A screen of crystals that contain nitrogen by effective electron mass

The aim is to find, among 12 crystals that contain nitrogen, a crystal whose effective electron mass is 1.37 mₑ to within 0.05 mₑ. Candidates were calculated one after another using PBEsol in GPAW. The minimum direct gap of each candidate is known from earlier calculations and is listed in the table below.

| candidate | structure | minimum direct gap (eV) |
|---|---|---|
| Mg2Ge2N3Cl3 | R3 | 1.849 |
| Zr3Si3N8 | R3 | 2.417 |
| ScInN2 | R-3m | 2.549 |
| Ca2NF | P-3m1 | 1.621 |
| ScAl2In3N6 | P3m1 | 0.772 |
| YSc2InN4 | Pmmm | 0.696 |
| AlBAsN | P3m1 | 0.362 |
| ZnCdC4S4N4 | I-4 | 3.676 |
| YScN2 | P3m1 | 1.823 |
| Y2Al3B3N8 | Pm | 1.303 |
| Ca3PN | Pm-3m | 0.737 |
| YIn2N3 | P-3m1 | 1.011 |

Earlier results for crystals that contain nitrogen show that those with a larger minimum direct gap mostly have a larger effective electron mass. This tendency guides the choice of the next candidate.

1. A first calculation on ZnCdC4S4N4 yields 2.53 mₑ.
2. As the result exceeds the target, the search moves to a smaller minimum direct gap. The next candidate, Mg2Ge2N3Cl3 (1.849 eV), yields 0.38 mₑ.
3. Linear estimate from the last two points: target at a minimum direct gap of about 2.690 eV. Closest remaining candidate: ScInN2, at 2.549 eV. Result: 0.70 mₑ.

No untried candidate has a minimum direct gap in the range from 2.549 eV to 3.676 eV, which is where the results so far and the guiding rule place the wanted crystal. The search therefore stops here. The nearest value obtained was 0.70 mₑ, for ScInN2.